## Target maximum zone-centre phonon frequency without LO shift within a group of crystals of space group P-6m2

Question: which of 10 crystals of space group P-6m2 has a maximum zone-centre phonon frequency without LO shift of 262.00 cm⁻¹, within 20.00 cm⁻¹? The maximum zone-centre phonon frequency without LO shift is calculated with PBE in VASP, one candidate at a time.

From earlier calculations, the candidates have the following values of volume per atom.

| candidate | volume per atom (Å³) |
|---|---|
| ZrWSi2 | 17.49 |
| Na4NCl | 21.75 |
| Na6BiP | 27.59 |
| LiInO2 | 12.74 |
| TiMoN2 | 9.94 |
| Li6BiP | 17.84 |
| Na6BiSb | 30.63 |
| AlGaIn2Se6 | 25.46 |
| TaCdSe2 | 24.06 |
| Na6BiAs | 28.51 |

For crystals of space group P-6m2, earlier results indicate that the maximum zone-centre phonon frequency without LO shift is mostly lower where the volume per atom is larger. The search uses this to decide which candidate to try.

The search starts with TiMoN2. The result is 582.79 cm⁻¹. That is too high. So the next candidate has a larger volume per atom: TaCdSe2, with 24.06 Å³. It gives 268.12 cm⁻¹. This is the crystal searched for. The search ends.